The question here is at which pressure the lattice parameter c of YNbO4 (P-4m2) reaches 5.2676 Å, within 0.0040 Å. It is answered with PBEsol calculations in Quantum ESPRESSO. For this question the available runs cover 0, 2, 4 and 6 GPa only.

At 0 GPa, the starting point, the calculation yields 5.3488 Å.

Given that pressure usually shortens the lattice parameters, a result that is too high calls for a move toward 4 GPa. The run there gives 5.2921 Å.

A straight line through the last two runs reaches the target at about 5.7 GPa. The nearest available setting is 6 GPa, which gives 5.2668 Å.

With this the result falls inside the tolerance, so no further runs are needed.

For reference, every run mentioned so far appears below, in the sequence in which it was performed.

| pressure (GPa) | c (Å) |
|---|---|
| 0 | 5.3488 |
| 4 | 5.2921 |
| 6 | 5.2668 |